Out of 14 crystals with the fcc structure, we want the one with an elastic constant C11 of 379 GPa, within 20 GPa. Candidates are calculated in turn with LDA, using GPAW. We already have the volume per atom for all candidates from earlier calculations. Here they are.

```
candidate,volume per atom (Å³)
Pd,14.151
Ag,16.016
Li,19.091
Pt,14.700
Ir,13.771
Pb,28.829
Mn,10.102
Re,14.305
Ru,13.069
Sc,22.327
Rh,13.286
Au,16.874
Sn,25.636
In,24.351
```

For crystals with the fcc structure, earlier results point to a pattern: when the volume per atom is larger, the elastic constant C11 is mostly lower. We choose candidates with that in mind.

We start with In: 50 GPa. Too low. We move to a smaller volume per atom and take Au, with 16.874 Å³, which gives 214 GPa. Too low, which points to a smaller volume per atom. Ru, at 13.069 Å³, gives 551 GPa. Drawing a line through the last two points, the target sits near a volume per atom of 15.011 Å³. Pt comes closest with 14.700 Å³ and gives 373 GPa. This is the crystal we were after, found after four runs.